# Tuning the volume per atom of TaWMo2 (P2/m) through the biaxial strain in the (001) plane

In this example we search for a value of the biaxial strain in the (001) plane. At that value, the volume per atom of TaWMo2 (P2/m) should be 16.337 Å³, give or take 0.030 Å³. We use revPBE in SIESTA for every run. Only the following settings can be chosen for a run: -2, -1, 0, +1 and +2 %.

Let us start with +1 %. The result is 16.769 Å³. The current value is too high. Here the physics helps, since stretching a crystal usually gives it more volume. The next setting is therefore -1 %. It gives 16.409 Å³. We moved in the right direction, but not far enough. The next run is further on, at -2 %. It gives 16.251 Å³. The search ends without a match. The target is 16.337 Å³. It lies between the results for -2 % and -1 %, which are neighbouring settings. Neither result is within the tolerance. -1 % comes closest, with 16.409 Å³. By linear interpolation, the target would be reached at about -1.5 %.